To find the pressure for which the volume per atom of KInP2S7 (C2) is 23.5 Å³ (within 0.1 Å³), I ran a series of PBEsol calculations in the unnamed code. Only 0, 0.5, 1 and 2 GPa can be used as settings.

I started at 0 GPa, which gives 24.8 Å³.

At this point the result was too high. It is known that pressure lowers the volume per atom, so the next run used 0.5 GPa and gave 24.1 Å³.

Drawing a straight line through the two most recent results puts the target at roughly 0.93 GPa. The nearest setting I can use is 1 GPa. It gives 23.5 Å³.

That is close enough to the target of 23.5 Å³, and no further runs were needed.